At which biaxial strain in the (010) plane does the density of NiCu4AgSn2 (Pm) reach 9.09 g/cm³, within 0.01 g/cm³? We answered this with calculations using SevenNet-0 in SevenNet. The available runs are restricted to -1, 0, +1 and +2 %, and intermediate settings were not computed.

A first calculation at 0 % yields 9.15 g/cm³. It is known that stretching a crystal usually lowers its density. As the value so far is too high, the search turned to +1 %, where the result was 9.09 g/cm³. This is within the tolerance, which ends the search after two runs.